# Matching a wanted elastic constant C11 within crystals that contain tin

We search 13 crystals that contain tin for an elastic constant C11 of 56 GPa, within 10 GPa. Each candidate is calculated in turn with SevenNet-l3i5 in SevenNet 0.13.0.

The following table lists the mean nearest-neighbour distance of the candidates. All values come from earlier calculations.

| candidate | mean nearest-neighbour distance (Å) |
|---|---|
| SiGe2Sn3 (P3m1) | 2.609 |
| Si5SnC6 (P3m1) | 1.911 |
| HgGeSnO (R3m) | 2.279 |
| ZrSi2SnO8 (I-4m2) | 1.727 |
| SiGeSn2 (R3m) | 2.615 |
| Si3Sn (P-4m2) | 2.453 |
| SnSiO4 (P-42_1m) | 1.845 |
| Ti2SnPb3O9 (P-3m1) | 2.111 |
| Si3Sn5 (P3m1) | 2.651 |
| SrHf2SnO6 (P4/mmm) | 2.237 |
| Si2Sn3Pb3 (P3m1) | 2.771 |
| TiSn3S8 (R-3m) | 2.520 |
| Ta6HgSn (Pm-3) | 2.727 |

In earlier results for crystals that contain tin, the mean nearest-neighbour distance and the elastic constant C11 mostly move in opposite directions. A larger mean nearest-neighbour distance thus points to a lower elastic constant C11. This guides the choice.

ZrSi2SnO8 is calculated first. It gives 348 GPa. This lies above the target. We therefore try SiGe2Sn3, whose mean nearest-neighbour distance is larger, at 2.609 Å. Its result is 76 GPa. By a straight line through the last two results, the target needs a mean nearest-neighbour distance of about 2.674 Å. We pick Si3Sn5, whose mean nearest-neighbour distance of 2.651 Å is closest. It gives 71 GPa. Too high. The next candidate should have a larger mean nearest-neighbour distance. Ta6HgSn, at 2.727 Å, gives 290 GPa. The calculation for Ta6HgSn moved away from the target. So the rule based on the mean nearest-neighbour distance does not always hold. The search proceeds. Since the result is too high, Si2Sn3Pb3 comes next. Its mean nearest-neighbour distance of 2.771 Å is larger. The calculation gives 51 GPa. This is the crystal that was sought.